Which of 13 films with (11-20) faces has a surface energy of 1.67 J/m², within 0.06 J/m²? The surface energy is calculated with PBEsol in the unnamed plane-wave code, one candidate at a time.

Earlier calculations give the mean nearest-neighbour distance of each candidate, listed below.

\begin{tabular}{lrrr}
\hline
candidate & crystal structure & film & mean nearest-neighbour distance (Å) \\
\hline
Si3Ge2SnC2(11-20) & P3m1 & 5.4 Å & 2.062 \\
Zr2CS(11-20) & P6\_3/mmc & 5.1 Å & 2.316 \\
ScZnAlO4(11-20) & R3m & 4.8 Å & 1.867 \\
YAlInN3(11-20) & P3m1 & 6.5 Å & 2.039 \\
Al6NiPt3(11-20) & P3m1 & 6.2 Å & 2.476 \\
GaIn2Sb3(11-20) & P3m1 & 4.5 Å & 2.698 \\
GaAs(11-20) & wurtzite & 12.0 Å & 2.428 \\
Al2O3(11-20) & R-3 & 7.2 Å & 1.807 \\
In3AsPN(11-20) & P3m1 & 6.0 Å & 2.343 \\
PdSe(11-20) & NiAs type & 7.6 Å & 2.524 \\
Ga3As2P(11-20) & P3m1 & 9.9 Å & 2.386 \\
Ga4SbAsP2(11-20) & R3m & 8.0 Å & 2.399 \\
GaInSb2(11-20) & P3m1 & 11.1 Å & 2.682 \\
\hline
\end{tabular}

The search draws on a trend seen earlier for films with (11-20) faces: a larger mean nearest-neighbour distance mostly comes with a lower surface energy.

For Ga3As2P(11-20), the first candidate, the surface energy comes out at 0.74 J/m². Too low. Next is YAlInN3(11-20), whose mean nearest-neighbour distance is smaller at 2.039 Å. Result: 1.66 J/m². The search therefore ends: this is the crystal sought.